## Finding a suitable maximum zone-centre phonon frequency without LO shift among crystals that contain gallium

One by one, 12 crystals that contain gallium are calculated with PBE in CP2K, with the goal of finding a maximum zone-centre phonon frequency without LO shift of 203.2 cm⁻¹ within 20.0 cm⁻¹. Earlier calculations provide the bulk modulus for all of the candidates, summarised in the table that follows.

```json
[
  {"candidate": "Hf2AlGa", "structure": "Cmmm", "bulk modulus (GPa)": 110},
  {"candidate": "GaAgSi", "structure": "half-Heusler", "bulk modulus (GPa)": 69},
  {"candidate": "Al3Ga2InP6", "structure": "P31m", "bulk modulus (GPa)": 77},
  {"candidate": "GaTlAsP", "structure": "R3m", "bulk modulus (GPa)": 52},
  {"candidate": "AlGaCo", "structure": "half-Heusler", "bulk modulus (GPa)": 116},
  {"candidate": "Ga4SbAs2P", "structure": "I-42m", "bulk modulus (GPa)": 58},
  {"candidate": "GaN", "structure": "wurtzite", "bulk modulus (GPa)": 171},
  {"candidate": "ScGa2InO6", "structure": "P-3m1", "bulk modulus (GPa)": 173},
  {"candidate": "AlGaInN3", "structure": "Imm2", "bulk modulus (GPa)": 157},
  {"candidate": "GaInCu2O4", "structure": "P-3m1", "bulk modulus (GPa)": 126},
  {"candidate": "SrGa2Pd2", "structure": "I4/mmm", "bulk modulus (GPa)": 65},
  {"candidate": "AlGaCu2Se4", "structure": "P-3m1", "bulk modulus (GPa)": 55}
]
```

Within crystals that contain gallium, earlier results link a higher bulk modulus to a higher maximum zone-centre phonon frequency without LO shift in most cases, which offers a guide for the search.

We begin with Hf2AlGa, for which the calculation gives 293.8 cm⁻¹.

As the value is too high, the next candidate should have a lower bulk modulus. For GaAgSi, with 69 GPa, the calculation gives 212.1 cm⁻¹.

The search thus ends with this crystal, which matches the target of 203.2 cm⁻¹ within the tolerance. In total it took two runs.